This search covers 8 crystals that contain germanium. The target is a minimum direct gap of 0.9 eV, within 0.1 eV. We run PBEsol in GPAW for one candidate at a time.

The table below shows the formation energy for each candidate. These values come from earlier calculations.

<table>
<tr><th>candidate</th><th>structure</th><th>formation energy (eV/atom)</th></tr>
<tr><td>HfGeN2O</td><td>Cc</td><td>−1.26</td></tr>
<tr><td>Tl2Ge2I3Br3</td><td>Cm</td><td>−0.67</td></tr>
<tr><td>Ge3SnS4</td><td>Cm</td><td>−0.34</td></tr>
<tr><td>HfGeO4</td><td>Pc</td><td>−2.62</td></tr>
<tr><td>Sc2GeSnSb2S8</td><td>C222</td><td>−0.82</td></tr>
<tr><td>SiGe</td><td>P-3m1</td><td>0.03</td></tr>
<tr><td>Hf4SiGeSn2O16</td><td>P-4m2</td><td>−2.64</td></tr>
<tr><td>HfTi2GeO8</td><td>Pmm2</td><td>−2.82</td></tr>
</table>

Which candidate comes next? For crystals that contain germanium, earlier results help. A higher formation energy there mostly means a smaller minimum direct gap.

1. Candidate 1 is HfTi2GeO8. We get a minimum direct gap of 2.2 eV.
2. The result is too high. Next comes a crystal with a higher formation energy. We take HfGeN2O (−1.26 eV/atom) and get 3.4 eV.
3. HfGeN2O gives a result further from the target. This contradicts the rule of thumb. Other things besides the formation energy matter. We keep searching. Since the value is too high, we choose Ge3SnS4, whose formation energy is higher, at −0.34 eV/atom. Its result is 0.8 eV.

This is the crystal we were looking for.